# Biaxial strain in the (0001) plane as a means to set the density of MgPb2SeS2 (P-3m1)

The target is a density of 6.71 g/cm³ ± 0.01 g/cm³ for MgPb2SeS2 (P-3m1). The required biaxial strain in the (0001) plane is found from PBEsol runs in VASP. The accessible settings are restricted to 0, +1, +2 and +3 %.

A first calculation at 0 % yields 6.77 g/cm³.
Because stretching a crystal usually lowers its density, a value that is too high points to +2 %. It gives 6.64 g/cm³.
The last two results, joined by a straight line, meet the target near +0.9 %. At +1 %, the closest available setting, the value is 6.70 g/cm³.
This is within tolerance, and the search ends.